## Tuning the change in volume per atom of AlGa2P3 (Cm) through the pressure

Which pressure brings the change in volume per atom of AlGa2P3 (Cm) to −3.198 %, give or take 0.200 %? The answer comes from WC calculations in SIESTA. At present, the runs are limited to 1, 2, 3 and 4 GPa.

A first calculation at 1 GPa yields −1.166 %. A first run at the edge of the range gave a value that was too high. Because settings remain on one side only, 2 GPa is tried next. It gives −2.281 %.

Following a straight line through the last two points, the target should be reached near 2.8 GPa. At 3 GPa, the closest available setting, the result is −3.328 %. With the target of −3.198 % met within the tolerance, the search ends.